Which of 14 crystals of space group I4mm has a mean nearest-neighbour distance of 2.565 Å, within 0.040 Å? Candidates are calculated one by one with PET-MAD-S 1.6 in UPET 0.3.1.

Each candidate comes with a known mean atomic mass, as follows:

```
candidate    mean atomic mass (u)
TaSbO5                      54.67
SnP                         74.84
BaCa3Cl4F4                  39.61
MgSnPb3S5                   92.49
AlGaInN3                    42.26
BaPtSi3                     83.33
Cs2SnI4BrCl                111.94
WGeO5                       48.07
ZrHf3In4N8                  74.88
LuScInN3                    62.79
ZrTiPb2O6                   64.95
Cs2InAgClF5                 61.90
Pb5Te3SeS                  152.98
BaSr2Sc2S6                  54.08
```

In earlier results on crystals of space group I4mm, mean atomic masses and mean nearest-neighbour distances mostly rise together: a higher mean atomic mass, a larger mean nearest-neighbour distance. That guides the choice.

The first candidate is BaPtSi3. Its mean nearest-neighbour distance comes out as 2.650 Å. Too high. A crystal with a lower mean atomic mass comes next: SnP, at 74.84 u. It gives 2.591 Å. This is the crystal that was looked for.